We searched for the biaxial strain in the (0001) plane that brings the in-plane stress of Li3N (P6/mmm) to 3.3 GPa within 0.4 GPa, using PBEsol in Quantum ESPRESSO. The calculations are limited to -2.4, -1.2, +1.2 and +2.4 %.

Starting at -1.2 %, we obtain -2.0 GPa. The value so far is too low. Since more stretching needs more tensile stress, the next setting is +1.2 %, which gives 1.8 GPa. A straight line through the last two runs reaches the target near +2.1 %. The nearest available setting, +2.4 %, gives 3.4 GPa. That matches 3.3 GPa within tolerance, so the search stops here, after three runs.